# Selecting one of the point defects in crystals that contain sodium by its defect formation energy

I want to find which of the 10 point defects in crystals that contain sodium reaches a defect formation energy of 2.67 eV, within 0.10 eV. To answer this I calculate one candidate at a time with SevenNet-0+D3(BJ) in SevenNet 0.13.0. The candidates and their maximum shifts of a host atom, taken from earlier calculations, are listed below.

| candidate | crystal structure | defect | max. shift of a host atom (Å) |
|---|---|---|---|
| NaLiNb2O6 | R3 | Nb-on-Li antisite, cell of 40 atoms | 0.221 |
| Na6ICl5 | Cmmm | Li interstitial, cell of 25 atoms | 0.398 |
| NaF | rock salt | H interstitial, cell of 33 atoms | 0.120 |
| NaTeH6O6F | R3 | H vacancy (site 1 of 2), cell of 29 atoms | 0.101 |
| Na3Cu5O4 | Cm | Cu-on-Na antisite (10-fold site), cell of 24 atoms | 0.357 |
| NaTaN2 | R-3m | N vacancy, cell of 27 atoms | 0.180 |
| NaBiS2 | R-3m | Na vacancy, cell of 27 atoms | 0.047 |
| NaSrIn3P4 | P-43m | In vacancy, cell of 35 atoms | 1.199 |
| RbNaH2O2 | Pm | F interstitial, +1% biaxial strain in the (001) plane, cell of 37 atoms | 1.158 |
| K2NaAlF6 | Fm-3m | F vacancy, cell of 39 atoms | 0.211 |

Earlier results for point defects in crystals that contain sodium show that those with a larger maximum shift of a host atom mostly have a lower defect formation energy. This relation guides the choice among the candidates. The first candidate is the F interstitial in RbNaH2O2, with a defect formation energy of -3.10 eV. Since the result is below the target, I picked a crystal with a smaller maximum shift of a host atom: the Na vacancy in NaBiS2, at 0.047 Å. It gives 2.60 eV. The result meets the target value 2.67 eV, so this is the crystal I was looking for.